I want to find, among 11 crystals of space group R-3, one with a band gap of 1.907 eV, within 0.200 eV. I compute the candidates one after another with HSE06 in VASP 6.6.1.

Before starting, I collect the known formation energy of each candidate from earlier calculations in a table.

```
candidate  formation energy (eV/atom)
VAuO3                         -1.4080
La2MgGeO6                     -3.0092
InAsF6                        -2.1760
ZnGeS3                        -0.3808
VCuO3                         -1.7772
InSbF6                        -2.2915
InPF6                         -2.5691
MgZrO3                        -3.2671
CaSnO3                        -2.3407
Y2ZnNiO6                      -2.3838
VAgO3                         -1.7158
```

I guide the choice by a trend seen in earlier results for crystals of space group R-3: those with a higher formation energy mostly have a smaller band gap.

I begin with Y2ZnNiO6 and obtain a band gap of 2.618 eV. The last value is too high. I continue with InAsF6, whose formation energy of -2.1760 eV/atom is higher, and get 5.027 eV. With InAsF6, the value moved away from the target. This shows that the formation energy is not the only thing that counts. I continue. With the result above the target, I go to a higher formation energy and calculate ZnGeS3 (-0.3808 eV/atom). It gives 1.965 eV. This is the crystal sought. The search is complete.